**The pressure required for a given volume per atom of CsOs2O6 (Fd-3m)**

The volume per atom of CsOs2O6 (Fd-3m) depends on the pressure. The setting at which it reaches 14.4 Å³, within 0.1 Å³, is located here by calculations with MACE-MPA-0 in MACE 0.3.16. The available settings are restricted to 0, 3, 6, 9 and 12 GPa, and no intermediate values can be computed.

The first run, at 12 GPa, gives 13.9 Å³. At this stage the result is too low. It is known that pressure lowers the volume per atom, and the search therefore moves to 6 GPa, where the value is 14.4 Å³. The deviation from the target is within the tolerance, and the search ends here.